The density of Al4SbAs3 (P-43m) is to be brought to 3.696 g/cm³, within 0.004 g/cm³, by a suitable choice of biaxial strain in the (001) plane. The calculations use PBE in VASP. Calculations can be run only at the settings 0, +0.75, +1.5 and +2.25 %, so the answer has to be taken from among these values.

At +0.75 %, the first run yields 3.724 g/cm³. It is known that stretching a crystal usually lowers its density. As the value obtained so far is too high, the search moves to +2.25 %, and the result there is 3.669 g/cm³.

Following a straight line through the last two runs, the target lies near +1.51 %. The next run uses +1.5 %, the nearest setting, and gives 3.696 g/cm³. The target, 3.696 g/cm³, is reached within the tolerance, so the search ends.